Suppose we need a longitudinal speed of sound of 3.8 km/s, within 0.1 km/s, and have 15 crystals of space group Cmmm to choose from. Using MACE-MPA-0 in MACE, we calculate the longitudinal speed of sound of one candidate after another. Earlier calculations give the mean nearest-neighbour distance of each candidate:

```
candidate,mean nearest-neighbour distance (Å)
Sc2TaNbO8,2.0156
NaLiTa2S6,2.5212
CoNi2Ru,2.5501
Fe2CoNi,2.5221
GaFe5,2.4879
NbRuO4,2.0332
LuNbO4,2.0398
In3Ni2Au,2.6900
BaSr2Hf3O9,2.2405
Fe7NiPt8,2.6858
Fe2NiPt,2.6232
Mg5ZnS6,2.5909
ScSbO4,2.0200
MnFeNiPt,2.5717
Ni3PdSi8,2.3699
```

Earlier results show a rule for crystals of space group Cmmm: if the mean nearest-neighbour distance is larger, the longitudinal speed of sound is mostly lower. The choice follows this rule.

Candidate one is CoNi2Ru, and its longitudinal speed of sound is 6.3 km/s.

Too high. We pick a crystal with a larger mean nearest-neighbour distance, In3Ni2Au (2.6900 Å), and get 3.8 km/s.

That matches 3.8 km/s closely enough, and we have found our crystal.